In this section, 10 crystals of three elements were searched for one with a minimum direct gap of 3.1 eV to within 0.1 eV. The runs were made one after another with MS1 in VASP. Values of the mean nearest-neighbour distance, known for each candidate from earlier work, are given in the table below.

| candidate | structure | mean nearest-neighbour distance (Å) |
|---|---|---|
| MgGeAs2 | I-42d | 2.49 |
| TiZnN2 | I-42d | 1.96 |
| MgCdS2 | P3m1 | 2.48 |
| CaTiN2 | I-42d | 2.06 |
| MgGeN2 | I-42d | 1.92 |
| MgGeP2 | I-42d | 2.39 |
| CdSiP2 | I-42d | 2.34 |
| TiCdN2 | I-42d | 2.02 |
| Ba3In2O6 | I4/mmm | 2.26 |
| SrAg2S2 | P-3m1 | 2.72 |

Previous results had indicated that, among crystals of three elements, a larger mean nearest-neighbour distance usually meant a smaller minimum direct gap, and candidates were chosen with this in view.

A first calculation, for Ba3In2O6, gave a minimum direct gap of 1.8 eV. As the value was below the target, TiZnN2 was calculated next, having a smaller mean nearest-neighbour distance, 1.96 Å. It gave 2.8 eV. Since the result was too low, the search moved to MgGeN2, a crystal with a smaller mean nearest-neighbour distance of 1.92 Å. Its value was 3.1 eV. This result met the target of 3.1 eV within the tolerance, so the crystal sought had been identified after three runs.